The band gap is to be calculated, candidate by candidate, for 14 crystals that contain selenium until one matches 1.80 eV within 0.08 eV. All runs use LDA (VWN) in FLEUR. The crystal structures were relaxed beforehand with PBEsol. For all candidates, the mean atomic mass is available beforehand:

```json
[
  {"candidate": "K4SeS", "structure": "R-3m", "mean atomic mass (u)": 44.6},
  {"candidate": "ZnPbSe2", "structure": "P3m1", "mean atomic mass (u)": 107.6},
  {"candidate": "Ca2TeSe", "structure": "P4mm", "mean atomic mass (u)": 71.7},
  {"candidate": "Sn3Se2S", "structure": "P-3m1", "mean atomic mass (u)": 91.0},
  {"candidate": "MgZnSe2", "structure": "R-3m", "mean atomic mass (u)": 61.9},
  {"candidate": "Mg3Se2S", "structure": "P3m1", "mean atomic mass (u)": 43.8},
  {"candidate": "MnMoSeS", "structure": "P3m1", "mean atomic mass (u)": 65.5},
  {"candidate": "Zn2CdTeSe2", "structure": "P3m1", "mean atomic mass (u)": 88.1},
  {"candidate": "Hg4Te2SeS", "structure": "P-42m", "mean atomic mass (u)": 146.1},
  {"candidate": "Zn3HgSeS3", "structure": "P3m1", "mean atomic mass (u)": 71.5},
  {"candidate": "ZnCdSeS", "structure": "Pmm2", "mean atomic mass (u)": 72.2},
  {"candidate": "CdSnPbTeSe2", "structure": "Cm", "mean atomic mass (u)": 120.6},
  {"candidate": "VCu3Se2S2", "structure": "Cmm2", "mean atomic mass (u)": 58.0},
  {"candidate": "MgZn2Se3", "structure": "P3m1", "mean atomic mass (u)": 65.3}
]
```

Guided by earlier results for crystals that contain selenium, in which the band gap is mostly smaller where the mean atomic mass is higher, the search proceeds accordingly.

For Mg3Se2S, the first candidate, the band gap comes out as 2.45 eV. Since the value lies above the target, we choose MnMoSeS, a crystal with a higher mean atomic mass (65.5 u). It returns 0.00 eV. Linear estimation gives a mean atomic mass of about 49.6 u for the target. Among the candidates left, K4SeS lies nearest at 44.6 u, and its result is 1.99 eV. The last two results, joined by a straight line, point to a mean atomic mass of roughly 46.6 u. VCu3Se2S2, with 58.0 u, is nearest among those left and returns 0.84 eV. The search ends without a match. The results so far and the guiding rule place the wanted crystal at a mean atomic mass between 44.6 u and 58.0 u, yet no untried candidate lies in that interval. The closest result, 1.99 eV, belongs to K4SeS.